Electron affinity of InSe (single layer) versus biaxial strain in its plane: search for a target value

For InSe (single layer), the biaxial strain in its plane giving an electron affinity of 4.617 eV (within 0.009 eV) is determined by PBE calculations in GPAW 26.7.0. The available settings are limited to -0.5, 0, +0.5 and +1 %.

At 0 %, the first run yields 4.497 eV.

This lies below the target. To find the direction, a second run is made at +0.5 %, which gives 4.555 eV.

A straight line through the two latest results meets the target near +1.03 %, so +1 % is run next. It gives 4.614 eV.

This satisfies the target within tolerance, and the search ends.